Calculations with PBE+D3(BJ) in GPAW are used to determine the biaxial strain in the (0001) plane at which the density of TaWSe2S2 (P3m1) equals 8.03 g/cm³, within 0.04 g/cm³. Calculations can be carried out at the following settings only: -3, -1.5, 0, +1.5 and +3 %.

At -1.5 %, the calculation yields 8.66 g/cm³. The next setting is fixed by the observation that stretching a crystal usually lowers its density. As the present value is too high, the run is made at +1.5 %. It gives 8.22 g/cm³. The linear estimate from the last two runs is about +2.8 %. Since +3 % is the nearest available setting, it is chosen, and it gives 8.01 g/cm³. The target of 8.03 g/cm³ is thus met within the tolerance, and the search is complete after three runs.